For RbAu3Se2 (P-3m1), a minimum direct gap of 1.578 eV is wanted, within 0.020 eV. The biaxial strain in the (0001) plane that gives it is found from PBEsol calculations in Quantum ESPRESSO. No settings other than 0, +1.2, +2.4 and +3.6 % can be used for the runs.

First, +2.4 % is tried. It gives 1.811 eV. The value is too high. Which way to go cannot be told from one run. A second run at +3.6 % gives 1.943 eV. By a linear estimate, about +0.3 % is needed. This is rounded to 0 %. There, 1.569 eV is obtained. With this, the tolerance is met after three runs. No further runs are made.